For Ga2In3As2P3 (Cm), the share of As replaced by Sb is sought at which the lattice parameter c equals 17.12 Å within 0.03 Å. All runs use PET-MAD-S 1.6 in UPET 0.3.1. Runs exist for 0, 25, 50, 75 and 100 % only.

Starting at 75 % yields 17.44 Å. This is too high. A single run does not show which way to go, so a second run is made at 50 %. It gives 17.30 Å. On a straight line through the previous two results the target falls at about 18 %. Running at 25 %, the nearest setting, gives 17.13 Å. The search is complete after three runs, since the result lies within the tolerance.